## Crystals of space group Pm-3m screened for a given Debye temperature

This search went through 10 crystals of space group Pm-3m to find one with a Debye temperature of 335.19 K, within 20.00 K, with the Debye temperature obtained for each candidate in turn from PET-OMAD-S calculations in UPET. The table below gives the mean nearest-neighbour distance for each candidate, taken from calculations made earlier.

```
candidate  mean nearest-neighbour distance (Å)
Ta3InC                                   2.324
Sc3TiN4                                  2.195
Zr4AsN3                                  2.412
Mg8Si3Ge                                 2.740
Sc3ZrN4                                  2.242
Ti3TaC4                                  2.166
Sr3CaS4                                  2.948
ScHf3N4                                  2.242
Ti3InN4                                  2.168
CdPb3Se4                                 3.000
```

We used a trend seen in earlier results for crystals of space group Pm-3m: a larger mean nearest-neighbour distance mostly went with a lower Debye temperature.

1. First, Sc3ZrN4 was calculated, giving a Debye temperature of 843.49 K.
2. With the result too high, we chose CdPb3Se4, whose mean nearest-neighbour distance of 3.000 Å was larger. Its calculation gave 189.51 K.
3. A straight line through the last two results put the target at a mean nearest-neighbour distance of about 2.831 Å. Of the candidates left, Mg8Si3Ge came nearest, at 2.740 Å, and it gave 495.13 K.
4. From the last two results, a linear estimate pointed to a mean nearest-neighbour distance of about 2.876 Å. Among the remaining candidates, Sr3CaS4 was closest, with 2.948 Å, and its result was 348.43 K.

This time the target was met: Sr3CaS4 gave 348.43 K, after four runs in total.